## Worked example: the biaxial strain in the (0001) plane at which NiCu (R-3m) reaches a given Fermi velocity

Here the biaxial strain in the (0001) plane is varied until the Fermi velocity of NiCu (R-3m) lies within 0.1 ×10⁵ m/s of 3.5 ×10⁵ m/s. Every run uses LDA and the program FLEUR. The crystal structures had been relaxed beforehand with PBEsol. Only the settings -3.6, -2.4, -1.2 and 0 % can be computed. Intermediate values are not available.

A first calculation at -3.6 % yields 4.0 ×10⁵ m/s. The opening run, at an extreme setting, gave too high a value. That leaves settings on a single side. Next is -2.4 %, with a result of 3.8 ×10⁵ m/s. Since the last step helped without reaching the target, we carry on to -1.2 % and find 3.7 ×10⁵ m/s. The direction was correct but the distance too small, so 0 % comes next, giving 3.5 ×10⁵ m/s. That result is close enough to the target of 3.5 ×10⁵ m/s, and the search ends after four runs.

All of the calculations discussed so far are summarised below, in the order in which they were made.

| strain (%) | mean Fermi velocity (×10⁵ m/s) |
|---|---|
| -3.6 | 4.0 |
| -2.4 | 3.8 |
| -1.2 | 3.7 |
| 0 | 3.5 |